**Selection of a crystal by elastic constant C33 from crystals of space group I-4m2**

The target was an elastic constant C33 of 190.19 GPa, within 4.00 GPa, among 13 crystals of space group I-4m2. Each candidate was calculated separately with PBE+D3(BJ) in CP2K 2026.2. The mean nearest-neighbour distance of each candidate was known from earlier calculations and is listed in the table below.

```
candidate  mean nearest-neighbour distance (Å)
Zn3SeS2                                 2.3605
Al2GaN3                                 1.9041
Al3SbAs2                                2.5030
SiGe9                                   2.4579
In3As2N                                 2.4515
Al3As2P                                 2.4165
AlIn2As3                                2.5629
LaAlS3                                  2.5116
Al2GaSb3                                2.6647
Al3As2N                                 2.2127
Cd3SeS2                                 2.5670
Al5Sb3As2                               2.5610
GaIn2N3                                 2.0825
```

Earlier results for crystals of space group I-4m2 had shown that those with a larger mean nearest-neighbour distance mostly had a lower elastic constant C33. This guided the choice of candidates. The search started with Zn3SeS2, for which the result was 95.98 GPa. A result that low called for a smaller mean nearest-neighbour distance. The next candidate, GaIn2N3, with a mean nearest-neighbour distance of 2.0825 Å, gave 192.27 GPa. This was the crystal that had been looked for, and the search ended.